Calculations with VASP 6.6.1, using rev-vdW-DF2, are employed to determine the pressure at which the mean nearest-neighbour distance of MgAgAuSn (F-43m) equals 2.937 Å to within 0.003 Å. Calculations are, however, available only at 0, 1.5, 3 and 4.5 GPa, so the answer must be drawn from these settings alone.

At 4.5 GPa, the calculation yields 2.888 Å. Because pressure usually brings the atoms closer together, a value that is too low indicates which side of the range to explore. The next run, at 1.5 GPa, yields 2.920 Å. On a linear estimate, the target should be met at approximately -0.1 GPa. The closest setting on offer is 0 GPa, and there the result is 2.938 Å. The result lies within the tolerance, so no further runs are needed.